## Crystals that contain oxygen screened by maximum zone-centre phonon frequency without LO shift

Out of 10 crystals that contain oxygen, one with a maximum zone-centre phonon frequency without LO shift of 834 cm⁻¹ is sought, within 20 cm⁻¹. Each candidate is calculated in turn with PBE in VASP.

Known values of the mean nearest-neighbour distance, from earlier calculations, are listed for each candidate below.

```
candidate  structure  mean nearest-neighbour distance (Å)
Ti2N2O        Cmc2_1                               1.8585
Y2Zr2O7        Fd-3m                               2.1447
Mg2SiO4       spinel                               1.7963
BaO         P6_3/mmc                               2.6266
BaCaHf2O6       Pmm2                               2.1682
Mg2HfTiO6       Pmm2                               1.9300
Al2SeO2       I4/mmm                               2.1435
La2O3          P-3m1                               2.4425
Li6TeO6          R-3                               1.9245
HfWH2O6          R-3                               1.5750
```

For crystals that contain oxygen, earlier results show that the maximum zone-centre phonon frequency without LO shift is mostly lower where the mean nearest-neighbour distance is larger. This helps in choosing which candidate to try.

1. HfWH2O6 is calculated first. The result is 1277 cm⁻¹.
2. Since the value is too high, Al2SeO2 is chosen next for its larger mean nearest-neighbour distance, 2.1435 Å. It gives 702 cm⁻¹.
3. By a linear estimate from the last two results, the target lies near a mean nearest-neighbour distance of 2.0130 Å. The closest candidate left is Mg2HfTiO6 (1.9300 Å). It gives 818 cm⁻¹.

This crystal meets the target, which ends the search after three runs.